Search among 10 crystals of two elements for a Debye temperature of 402.1 K (tolerance 10.0 K). Each candidate run separately, PBEsol in GPAW. From earlier calculations, volume per atom is already available for each candidate:

| candidate | structure | volume per atom (Å³) |
|---|---|---|
| HfC | NiAs type | 13.0 |
| MgRh | CsCl type | 14.7 |
| GeSe | R3m | 21.8 |
| RuSi | P2_13 | 12.9 |
| LaSb | rock salt | 33.5 |
| AlRh | CsCl type | 13.3 |
| BeSe | zinc blende | 17.0 |
| HgPd | P4/mmm | 17.1 |
| Si7C | P-4m2 | 17.3 |
| AlNi3 | Cu3Au type | 10.9 |

Guide for the search: in earlier results for crystals of two elements, Debye temperature mostly falls as volume per atom rises, a larger volume per atom going with a lower Debye temperature. Began with HfC, which gives 478.0 K. Above target, so larger volume per atom next: HgPd, volume per atom 17.1 Å³, gives 207.1 K. A line through the last two points gives volume per atom near 14.1 Å³. MgRh, at 14.7 Å³, is nearest. Result 396.4 K. This is the crystal sought. Search closed.